We are given 10 crystals of space group P-4m2 and need one with an electronic permittivity of 5.5, to within 0.1. Candidates are calculated one by one using r2SCAN in the unnamed plane-wave code.

The minimum direct gap of each candidate is known from earlier calculations and is listed in the table below.

| candidate | minimum direct gap (eV) |
|---|---|
| Zn2SeS | 2.17 |
| CdZnS2 | 1.93 |
| Al2AsP | 1.82 |
| Al2Ga2As3P | 1.61 |
| InAlN2 | 1.54 |
| Sr2CdSe2F2 | 2.45 |
| Al3CuAs2Se2 | 1.39 |
| MgZnO2 | 2.52 |
| Ba2CdSe2F2 | 2.39 |
| ZrHfO4 | 4.93 |

Among crystals of space group P-4m2, earlier results show that the electronic permittivity is mostly lower where the minimum direct gap is larger. This rule guides the search. A first calculation on ZrHfO4 returns 4.9. Too low, then. Next is MgZnO2, whose minimum direct gap of 2.52 eV is smaller, and it yields 3.4. Contrary to expectation, MgZnO2 takes us further from the target, a sign that minimum direct gap is not all that counts. We continue searching. To bring the value up, the next candidate has a smaller minimum direct gap: Al3CuAs2Se2 (1.39 eV). It returns 7.6. The last two results, joined by a straight line, point to a minimum direct gap of about 1.96 eV. Nearest among those left is CdZnS2 (1.93 eV), which yields 5.5. That result matches the target of 5.5, and the search stops after four runs.